Candidates among crystals of two elements for a required maximum zone-centre phonon frequency without LO shift

Which of 10 crystals of two elements has a maximum zone-centre phonon frequency without LO shift of 82.4 cm⁻¹, within 9.0 cm⁻¹? The maximum zone-centre phonon frequency without LO shift is calculated with LDA in SIESTA, one candidate at a time. The following table gives the mean atomic mass, already known, for every candidate.

| candidate | structure | mean atomic mass (u) |
|---|---|---|
| Na3As | P6_3/mmc | 36.0 |
| SnBi | rock salt | 163.8 |
| BN | P6_3/mmc | 12.4 |
| Al3Co | Cu3Au type | 35.0 |
| NiTe2 | CdI2 type | 104.6 |
| ZnS | P6_3mc | 48.7 |
| LiCl | rock salt | 21.2 |
| ZnCu | CsCl type | 64.5 |
| YN | rock salt | 51.5 |
| Mg3Bi2 | P-3m1 | 98.2 |

Earlier results for crystals of two elements show that a higher mean atomic mass mostly goes with a lower maximum zone-centre phonon frequency without LO shift. This is used to guide the choice of candidates.

The first candidate is NiTe2, and its maximum zone-centre phonon frequency without LO shift comes out as 226.7 cm⁻¹. Since the result is too high, a higher mean atomic mass is required. The candidate SnBi (163.8 u) gives 83.5 cm⁻¹. The target, 82.4 cm⁻¹, is met by this crystal, which is therefore the one sought.